The task is to find the strain along [001] under uniaxial stress at which HfTi3Si4 (Pm) has a density of 5.94 g/cm³, to within 0.01 g/cm³. The calculations use PBEsol in VASP 6.6.1. Only the settings -2.4, -1.2, 0, +1.2 and +2.4 % are available for runs.

The first run, at 0 %, gives 5.97 g/cm³. It is known that stretching a crystal usually lowers its density. The value so far is too high, so the next run uses +2.4 %, with a result of 5.91 g/cm³. Fitting a straight line to the last two results puts the target near +1.2 %. The run at +1.2 %, the nearest setting, gives 5.94 g/cm³. The result lies within the tolerance, and the target of 5.94 g/cm³ is met after three runs.